Matching a target effective electron mass within crystals of space group Pm

We screened 15 crystals of space group Pm for an effective electron mass of 0.151 mₑ, within 0.010 mₑ, by calculating one candidate at a time with GLLB-SC in GPAW. The calculations were carried out on structures relaxed with PBEsol.

Values of the minimum direct gap from earlier calculations were available for all candidates and are given below.

```
candidate    minimum direct gap (eV)
Cd3HgSeS3                      1.310
Si5SnC6                        2.126
Si3GeSn2N8                     3.704
Hf2GeN4                        2.789
Mg4ZnCdAs4                     1.214
Mg2Zn2Te3Se                    1.636
Si7SnC8                        2.836
ZrZnAl2N4                      4.181
Si8GeSnC10                     2.118
GeSn5N8                        1.411
Si5GeN8                        6.463
Zn3CdSeS3                      2.891
SiGe5N8                        4.155
Ga3AlN4                        3.920
GeSn2N4                        1.673
```

Earlier results for crystals of space group Pm showed that those with a larger minimum direct gap mostly had a larger effective electron mass. This trend guided the choice of candidates.

The calculation for SiGe5N8, the first candidate, yielded 0.291 mₑ. Since the value exceeded the target, the next candidate was chosen with a smaller minimum direct gap. The calculation for Si5SnC6 (2.126 eV) yielded 0.307 mₑ. The value for Si5SnC6 did not follow the rule of thumb and lay further from the target. The minimum direct gap alone thus did not decide the outcome, and the search proceeded. To lower the result, we selected Mg4ZnCdAs4, whose minimum direct gap of 1.214 eV was smaller, and obtained 0.085 mₑ. Drawing a straight line through the last two results gave an estimated minimum direct gap of about 1.485 eV. The closest remaining candidate was GeSn5N8, with 1.411 eV, which gave 0.153 mₑ. This value fell within the tolerance, so the crystal was accepted and the search was concluded.